### Determination of the biaxial strain in the (001) plane that gives Al2GaIn3Sb6 (P-4m2) a prescribed band gap

The question considered here is at which biaxial strain in the (001) plane the band gap of Al2GaIn3Sb6 (P-4m2) reaches 1.10 eV, to within 0.01 eV. It is answered by calculations with HSE06 in VASP 6.6.1. These calculations start from structures that had been relaxed with PBEsol. It should be understood that results can be obtained solely at -2, -1, 0, +1 and +2 %.

The initial run is made at 0 %. It gives 1.03 eV. This is too low. Since a single run does not show in which direction to proceed, a second run is made at -2 %. It gives 1.10 eV. The deviation from the target is within the tolerance, and the search ends here.